Calculations with HSE06@PBE in GPAW are used to find, among 13 crystals that contain rubidium, one with a minimum direct gap of 3.8 eV within 0.2 eV. Each calculation treats a single candidate. The crystal structures had previously been relaxed with r2SCAN.

The mean atomic mass of each candidate is already known and is listed in the following table.

```
candidate              mean atomic mass (u)
CsRbSnI5Cl (Imm2)                    111.89
Rb2PbCl6 (Fm-3m)                      65.65
RbNaSe (half-Heusler)                 62.48
RbBiF6 (R-3)                          51.05
RbI (CsCl type)                      106.18
RbKCd2F6 (Fm-3m)                      46.34
RbCdBr3 (P6_3mc)                      87.52
RbCl (rock salt)                      60.46
RbZn2BO3F2 (R32)                      34.78
CsRbSr2Cl6 (Amm2)                     60.63
RbO (P-62m)                           50.73
Rb2PdCl6 (Fm-3m)                      54.45
RbSe3Cl (R3m)                         71.57
```

Among crystals that contain rubidium, a higher mean atomic mass has mostly gone with a smaller minimum direct gap in earlier results, and the choice is made accordingly.

RbCl is calculated first and gives 6.2 eV.

This is too high, so a crystal with a higher mean atomic mass is taken next: RbCdBr3, with a mean atomic mass of 87.52 u. It gives 3.9 eV.

Since this crystal matches the target of 3.8 eV, the search concludes with it.